**Searching crystals that contain oxygen for a chosen Debye temperature**

The task: find, among 13 crystals that contain oxygen, a crystal whose Debye temperature is 365.3 K, within 8.0 K. Each candidate gets its own SevenNet-l3i5 calculation in SevenNet.

The table lists the volume per atom of every candidate, taken from earlier calculations.

```
candidate           volume per atom (Å³)
Sc3InO6 (Cm)                        12.7
Gd8Se3SO8 (P-3m1)                   18.1
HfTa3O8 (C2/m)                      12.2
YGa3Cu4O8 (C2/m)                    12.4
AlGa3O6 (R3)                         9.7
NaLi2Rh3O6 (C2/m)                   10.4
ScInCu2O4 (C2/m)                    13.6
BaSr2CdFe2O6 (Cm)                   15.5
HfNbSi2O8 (P2)                      11.1
Ba6GaBiO2 (P4/mmm)                  34.0
Sc4Se2SO3 (C2)                      17.0
MgZn2SiO5 (P4/nmm)                  10.9
Ba2CeNbO6 (P4/mmm)                  16.3
```

For crystals that contain oxygen, earlier results link a larger volume per atom to a lower Debye temperature in most cases. We let this steer the search. First we calculate AlGa3O6, which gives a Debye temperature of 635.7 K. Too high. A larger volume per atom should help, so we try Gd8Se3SO8 (18.1 Å³) and get 323.1 K. A linear estimate from the last two results points to a volume per atom of about 17.0 Å³. We take Sc4Se2SO3, at 17.0 Å³ the closest remaining candidate, and obtain 339.2 K. Since the value lies below the target, we move to a smaller volume per atom and take BaSr2CdFe2O6, at 15.5 Å³. It yields 363.2 K. So this is the crystal we want. The search takes four runs in total.